### Searching crystals that contain indium for a target volume per atom

One candidate at a time, GFN1-xTB calculations in tblite 0.8.0 give the volume per atom of 14 crystals that contain indium, until one reaches 25.615 Å³ within 0.300 Å³. Each candidate's mean atomic mass is already available, as listed here.

```
candidate     structure  mean atomic mass (u)
In7BAs8            Pmm2                 88.37
Al2Ga2InP5         Imm2                 46.31
ScIn6BN8          P-42m                 53.55
AlGaInP3           P3m1                 50.74
In5SbAs4             Cm                 99.55
In5SbAs3P            Cm                 95.16
Al2GaInP4          Amm2                 45.30
AlGa4InAs2P4         Cm                 57.87
Al2In2AsP3         P3m1                 56.43
Ga4In2SbAs5        P3m1                 83.74
Al4GaInP6            Cm                 39.86
In5SbAs2P2         Imm2                 90.77
In4SbAsP2         P-4m2                 89.74
Al5InAs5P            Cm                 54.61
```

Among crystals that contain indium, a higher mean atomic mass has mostly gone with a larger volume per atom in earlier results, and the search uses this.

1. Starting with AlGa4InAs2P4, we obtain a volume per atom of 22.919 Å³.
2. Too low. The next candidate should have a higher mean atomic mass, so we take Ga4In2SbAs5 (83.74 u). Its result is 25.574 Å³.

The search ends with Ga4In2SbAs5: its value of 25.574 Å³ meets the target.